The question here is which pressure gives VBO4 (I-4) a density of 2.97 g/cm³, to within 0.03 g/cm³. Calculations with r2SCAN, run in GPAW, are used to answer it. Within this protocol, a run can be made at each of 0, 2, 4 and 6 GPa, and at no setting outside this list.

A first calculation at 2 GPa returns 2.78 g/cm³. So far the result is too low. It is known that pressure raises the density. The search therefore continues with 6 GPa, and the calculation returns 3.15 g/cm³. Assuming a straight-line dependence through the last two runs, the target would be met at about 4.1 GPa. At 4 GPa, the nearest available setting, the result is 2.98 g/cm³. The deviation from the target is now within the tolerance. The search therefore ends after three runs.